## Matching a target band gap within a set of crystals that contain lithium

We calculate the band gap of 13 crystals that contain lithium one by one with HSE06 in VASP 6.6.1 until one reaches 11.5 eV within 0.2 eV. We use crystal structures that were relaxed beforehand with PBEsol.

For all candidates, the mean atomic mass is known in advance, as the following table shows.

| candidate | structure | mean atomic mass (u) |
|---|---|---|
| NaLiAu2Se2 | P4mm | 96.97 |
| Li7NbO6 | R3 | 16.96 |
| Li2AlGaTe4 | Pc | 77.62 |
| Li4ScNbN4 | P2/m | 22.16 |
| Li3TaS4 | P-43m | 41.25 |
| LiI | zinc blende | 66.92 |
| CaLiCrF6 | P-31c | 23.67 |
| KLiS2 | P6_3/mmc | 27.54 |
| LiAgPbN2 | P-4m2 | 70.00 |
| LiF | rock salt | 12.97 |
| CsLiO | Cmcm | 51.95 |
| LiBiO3 | R-3c | 52.78 |
| Li2AlGaO4 | Pmn2_1 | 21.82 |

Earlier results establish a rule that holds for crystals that contain lithium: as the mean atomic mass rises, the band gap mostly falls. This rule steers the search.

We begin with CaLiCrF6, which gives 6.0 eV. To bring the result up, we take a crystal with a lower mean atomic mass, namely LiF at 12.97 u. Its result is 11.6 eV. With this value within the tolerance, the search has found its crystal after two runs.